**Search among crystals of space group R32 for a crystal with a prescribed density**

The question addressed was which of 9 crystals of space group R32 attains a density of 7.276 g/cm³, within 0.200 g/cm³. The density was calculated successively for single candidates, using r2SCAN with VASP 6.6.1.

Known values of the mean atomic mass for the candidates are listed as follows.

<table>
<tr><th>candidate</th><th>mean atomic mass (u)</th></tr>
<tr><td>Mo3As2P</td><td>78</td></tr>
<tr><td>SrAl2B2Se7</td><td>60</td></tr>
<tr><td>Ag3BO3</td><td>55</td></tr>
<tr><td>MgHfAl2O6</td><td>35</td></tr>
<tr><td>Sc2PbB2Se7</td><td>73</td></tr>
<tr><td>SrAl2B2O7</td><td>23</td></tr>
<tr><td>SrAl2B2S7</td><td>32</td></tr>
<tr><td>InAu6Bi5</td><td>195</td></tr>
<tr><td>ZnIn5</td><td>107</td></tr>
</table>

The selection is guided by earlier results for crystals of space group R32, in which a higher mean atomic mass mostly went with a higher density.

1. The search was started with InAu6Bi5. Its density was found to be 12.855 g/cm³.
2. The value exceeds the target. Accordingly, ZnIn5, whose mean atomic mass is lower at 107 u, was calculated next and yielded 7.152 g/cm³.

This crystal is therefore the one that was sought, and the search is ended.